**Share of K replaced by Cs needed for a target Debye temperature of KH (rock salt)**

Aim: find the share of K replaced by Cs at which the Debye temperature of KH (rock salt) reaches 197 K, within 8 K. Calculations with PBEsol in VASP 6.6.1 answer this. Runs are possible only at 0, 25, 50, 75 and 100 %.

Start at 0 %. The run gives 318 K. Run 1 was at an end of the available range. The value was too high. The search continues on the one remaining side. Setting 25 % gives 238 K. Not far enough yet. Going further, to 50 %, gives 196 K. This lies within the tolerance. The search is complete after three runs.